The task is to find the pressure at which CuAsBr4 (C2/m) has a volume per atom of 25.604 Å³, within 0.100 Å³. I use PBE+D3(BJ) in the unnamed code for the calculations. Runs are available at 0, 0.5, 1 and 1.5 GPa and at no other setting.

Starting at 0 GPa, I obtain 25.998 Å³. The value so far is too high. Since pressure lowers the volume per atom, I know which side to search on, and I try 1 GPa next. It gives 24.767 Å³. The linear estimate from the last two runs is about 0.32 GPa. I use 0.5 GPa, the nearest available setting, which gives 25.310 Å³. No setting reaches the target within the tolerance. The neighbouring settings 0 GPa and 0.5 GPa give results on either side of 25.604 Å³, but neither is close enough. The closest is 0.5 GPa, with 25.310 Å³. A straight line between the two results reaches 25.604 Å³ at about 0.29 GPa.